Matching a wanted elastic constant C33 within crystals of space group P-6 that contain nitrogen

Which of 10 crystals of space group P-6 that contain nitrogen has an elastic constant C33 of 292 GPa, within 20 GPa? I worked through them one at a time with PET-MAD-S 1.6 calculations in UPET.

The table below lists the formation energy of every candidate, as known from earlier calculations.

```
candidate   formation energy (eV/atom)
TaNbVN3                        -1.2082
Ta2NbN3                        -1.2985
Ge3Sn3P2N6                      0.1768
Ge3Sn3P6N2                      0.0577
HfWN2                          -1.0670
Ta5VN6                         -1.2595
Ta2NbV3N6                      -1.2473
Ge3Sn3P5N3                      0.3560
Ge3Sn3N8                        0.0510
ZrWN2                          -1.0747
```

Earlier results for crystals of space group P-6 that contain nitrogen suggest that the elastic constant C33 is mostly lower when the formation energy is higher. That guided my choice.

The first run, on Ge3Sn3P2N6, gives 238 GPa.

That is too low. The next candidate has a lower formation energy. It is Ge3Sn3N8, at 0.0510 eV/atom, and it gives 295 GPa.

So this is the crystal I was looking for.